# Crystals of space group Im-3m that contain germanium: looking for a chosen elastic constant C11

Here the task is to find, among 9 crystals of space group Im-3m that contain germanium, a crystal whose elastic constant C11 is 141.6 GPa, with a tolerance of 7.0 GPa. Each candidate is calculated separately with PET-OMat-S, running UPET.

From earlier calculations I already know the formation energy of each candidate:

| candidate | formation energy (eV/atom) |
|---|---|
| Hf4Ni7Ge6 | −0.577 |
| Ti4Ni7Ge6 | −0.512 |
| Ti4Ir7Ge6 | −0.584 |
| Zr4Ni7Ge6 | −0.626 |
| Ti4Pd7Ge6 | −0.524 |
| InNi4Ge3 | −0.037 |
| GaNi4Ge3 | −0.135 |
| Zr4Ir7Ge6 | −0.757 |
| MnNi4Ge3 | −0.150 |

Earlier results tell me that, for crystals of space group Im-3m that contain germanium, the elastic constant C11 mostly goes down when the formation energy goes up. This guides which candidate I try next. For Zr4Ni7Ge6, the first candidate, I find 225.0 GPa. Too high, then. I move to MnNi4Ge3, whose formation energy is higher at −0.150 eV/atom, and get 160.1 GPa. That is too high, so I turn to a crystal with a higher formation energy: InNi4Ge3, at −0.037 eV/atom. It gives 137.2 GPa. This is near enough to 141.6 GPa, and I take this crystal as the one sought.